Using LDA in GPAW, we look for the share of Hg replaced by Zn at which HgSe (zinc blende) reaches a density of 6.48 g/cm³, allowing a deviation of 0.10 g/cm³. It is worth keeping in mind that the runs are limited to a fixed set of settings, namely 0, 25, 50, 75 and 100 %.

The search begins at 100 %, where the value is 5.59 g/cm³.

Since the first run, made at the end of the range, gave a value that was too low, every setting that could raise it lies on the same side. We take 75 % next and find 6.45 g/cm³. This is within the tolerance of the target, so the search ends here.